The task is to find, among 9 crystals of three elements, the one with a maximum zone-centre phonon frequency without LO shift of 588.7 cm⁻¹ within 20.0 cm⁻¹. Calculations with MACE-MPA-0 in MACE treat the candidates one by one.

Each candidate already has a calculated volume per atom from earlier work, listed here:

```
candidate,volume per atom (Å³)
Co2Ni9Pt (P4/mmm),11.40
ZnSn4Te5 (I4/mmm),31.15
Ta2AuPd (Pmmm),16.88
Hf4SnO10 (C2/m),10.95
YNbO4 (P2_1),12.53
TiVGe (P-62m),15.23
NbAl5Ni2 (I4/mmm),13.84
TiAl2Cu (P4/mmm),14.60
Ni3CuBi2 (P-6m2),16.41
```

For crystals of three elements, earlier results link a larger volume per atom to a lower maximum zone-centre phonon frequency without LO shift in most cases. The choice of the next candidate follows this trend. A calculation for YNbO4, the first candidate, gives a maximum zone-centre phonon frequency without LO shift of 721.1 cm⁻¹. Since the value lies above the target, the search picks Ni3CuBi2, whose volume per atom of 16.41 Å³ is larger. It gives 163.8 cm⁻¹. A straight line through the last two results puts the target at a volume per atom of about 13.45 Å³. Among the remaining candidates, NbAl5Ni2 comes nearest (13.84 Å³) and gives 371.1 cm⁻¹. After three runs, the search stops with no crystal found. The results and the guiding rule give the wanted crystal a volume per atom between 12.53 Å³ and 13.84 Å³, yet none of the untried candidates lies there. YNbO4 comes closest, with 721.1 cm⁻¹.